Finding the right biaxial strain in the (100) plane for a target in-plane stress in PbS2 (I4/mcm)

Using SCAN in VASP 6.6.1, I looked for the biaxial strain in the (100) plane at which the in-plane stress of PbS2 (I4/mcm) equals 0.362 GPa to within 0.070 GPa. I could only run the calculations at -1, -0.5, +0.5 and +1 %, so the answer has to come from those settings.

I started at +1 % and got 0.678 GPa. So far the value was too high. It is well established that more stretching needs more tensile stress, so the next setting to try was −0.5 %, and it gave −0.364 GPa. Drawing a straight line through the last two results, I expect the target near +0.55 %. I ran the closest available setting, +0.5 %, and got 0.345 GPa. That is close enough to the target of 0.362 GPa, so the search ends after three runs.